Search over thickness of a film with (001) faces for a target electron affinity in BaO2 (I4/mmm)

The aim is to find the thickness of a film with (001) faces at which the electron affinity of BaO2 (I4/mmm) reaches 2.511 eV, within 0.020 eV. This is determined by calculations with LDA in VASP. The crystal structures used here had previously been relaxed with PBE. Runs can be carried out at 3.5, 6.9, 10.4 and 13.8 Å and at no other settings.

Starting at 6.9 Å gave 2.371 eV. As the result lies below the target and the trend is not yet known, a second point was calculated at 3.5 Å, with the result 2.057 eV. Since the result departed further from the target, the search was continued on the other side at 10.4 Å, where 2.477 eV was obtained. The step was too small. A run further along, at 13.8 Å, resulted in 2.521 eV. This lies within the tolerance, and the search was completed.